At what biaxial strain in the (001) plane does the band gap of Sn3SeO6 (P-1) come to 1.59 eV, within 0.01 eV? This is settled by calculations with rev-vdW-DF2 in Quantum ESPRESSO. Runs could be performed at -1.6, -0.8, 0, +0.8 and +1.6 % and at no other settings.

The first run, at -1.6 %, gives 1.46 eV. The value from the first run, made at an extreme setting, lies below the target. With the search thus confined to one side, -0.8 % follows and gives 1.50 eV.

A linear estimate from the last two runs puts the target near +1.00 %. The closest setting available is +0.8 %, which gives 1.58 eV. The search thus ends after three runs, the target of 1.59 eV being met within the tolerance.

Each run described above appears in the table below, in the order carried out.

```
strain (%)  band gap (eV)
-1.6                 1.46
-0.8                 1.50
0.8                  1.58
```